At what strain along [0001] under uniaxial stress does the volume per atom of ZnW6SiSe6 (P-6) reach 19.63 Å³, to within 0.01 Å³? Calculations with PBE in GPAW 26.7.0 answer the question. Any answer has to come from a short list, since runs are available at 0, +0.75, +1.5 and +2.25 % and nowhere in between.

The opening run is made at 0 % and returns 19.51 Å³. Because stretching a crystal usually gives it more volume, a value that is too low points towards +1.5 %. Running that setting yields 19.62 Å³. That lies within the tolerance, and no further runs are needed.